I want to know at what share of Te replaced by S the volume per atom of Sc2GeTe3Se (Imm2) comes to 26.5 Å³, within 0.3 Å³, and I determine this from PBEsol calculations run in GPAW. Runs are available only at 0, 33.3, 66.7 and 100 %.

My first setting was 33.3 %, which gives 24.9 Å³. Too low. A single run gives no direction, so I added a run at 100 % and got 20.6 Å³. The straight line through the last two results meets the target at about 8 %. At 0 %, the closest setting, the result is 26.7 Å³. This is close enough to the target of 26.5 Å³, and the search ends after three runs.